Matching a required density within a set of crystals that contain oxygen

Using SCAN in VASP 6.6.1, the density is calculated for one candidate after another, in order to find which of 12 crystals that contain oxygen reaches 6.84 g/cm³ within 0.20 g/cm³. The table below lists the mean atomic mass of each candidate, which is already known.

| candidate | mean atomic mass (u) |
|---|---|
| FeO (rock salt) | 35.9 |
| BPO4 (I-4) | 17.6 |
| FePbO3 (cubic perovskite) | 62.2 |
| HfO2 (fluorite) | 70.2 |
| MgO (WC type) | 20.2 |
| Al2O3 (P-3m1) | 20.4 |
| TiO (CsCl type) | 31.9 |
| CoO (WC type) | 37.5 |
| AlO (CsCl type) | 21.5 |
| CoO (rock salt) | 37.5 |
| SnO (Pmn2_1) | 67.4 |
| KNbO3 (cubic perovskite) | 36.0 |

Since earlier results for crystals that contain oxygen show that a higher mean atomic mass mostly accompanies a higher density, this relation serves as a guide in choosing among the candidates.

Starting with BPO4, the calculated density is 2.82 g/cm³. As the value falls short of the target, the next candidate should have a higher mean atomic mass. This is CoO (rock salt), at 37.5 u, which gives 6.71 g/cm³. At 6.71 g/cm³, the result for CoO (rock salt) meets the target of 6.84 g/cm³, and the search is complete after two runs.